We look for the shear strain between [100] and [001] that brings the mean nearest-neighbour distance of CsRbSnBr2Cl4 (I-4m2) to 2.7930 Å, allowing a deviation of 0.0009 Å. Each run uses MACE-MPA-0 in MACE 0.3.16. Calculations can only be carried out at the following settings: 0, +1.5, +3 and +4.5 %.

The first run, at 0 %, gives 2.8106 Å. Next comes +1.5 %, which gives 2.8043 Å. It is chosen because the first run, made at the extreme setting, gave a value that was too high, so only settings on the opposite side are left to try.

The linear estimate from the last two runs is about +4.2 %. The closest setting we can use is +4.5 %, and there the result is 2.7924 Å. That result is close enough to 2.7930 Å, and the search stops after three runs.